The aim is to find the thickness of a film with (11-20) faces that gives CdTe (wurtzite) a band gap of 2.124 eV, to within 0.020 eV. We run calculations with SCAN in VASP to find it. Before these calculations, the structures had been relaxed with a different method, PBEsol. The runs are limited to 6.9, 9.2, 11.5 and 13.8 Å.

We begin with a run at 13.8 Å. It gives 1.688 eV. The search started at one end of the range, and the result was too low. That leaves only the settings on one side. I chose 9.2 Å for the next run. The result was 1.962 eV. The last change was in the right direction. It was not enough, so we go on to 6.9 Å. This gives 2.128 eV. This result is within the tolerance. The search took three runs in total.